### Finding the pressure that gives MgCdTe2 (P3m1) a set minimum direct gap

Using optB88-vdW in SIESTA 5.4.2, we searched for the pressure giving a minimum direct gap of 1.754 eV for MgCdTe2 (P3m1), to within 0.050 eV. Runs were possible only at 0, 2, 4 and 8 GPa.

The search began at 4 GPa, with a result of 1.609 eV. As the value was too low and the direction unclear, we made a second run at 8 GPa. The result was 1.875 eV. No setting met the tolerance. The target of 1.754 eV lay between the results for 4 GPa and 8 GPa, which are neighbouring settings, but neither was close enough. The closest was 8 GPa, at 1.875 eV, and a straight line between the two results reached the target at about 6.2 GPa.